# Screening crystals of space group P-3m1 for a target formation energy

Which of 10 crystals of space group P-3m1 has a formation energy of -0.62 eV/atom, within 0.10 eV/atom? To answer this, the formation energy of one candidate after another is calculated with PBEsol in Quantum ESPRESSO.

The table below gives the mean nearest-neighbour distance of each candidate, taken from earlier calculations.

```
candidate,mean nearest-neighbour distance (Å)
Li2LaYCu4P4,2.460
NiCu2Ag,2.506
ScAl2BiO6,1.935
YSc5N6,2.258
Ga2Ge2Te5,2.806
CuAu3Sn4,2.712
Rb2ZrF6,2.206
Sc3RhRu2,2.739
Ta2NbC3,2.215
Ti2CN4,1.640
```

Among crystals of space group P-3m1, a larger mean nearest-neighbour distance has mostly gone together with a higher formation energy in earlier results, and the search uses this as a guide. For NiCu2Ag, the first candidate, the result is 0.14 eV/atom. The result lies above the target, so the next choice is Ta2NbC3, with a smaller mean nearest-neighbour distance of 2.215 Å. This gives -0.68 eV/atom. That value is close enough to the target of -0.62 eV/atom, so this crystal is the one sought.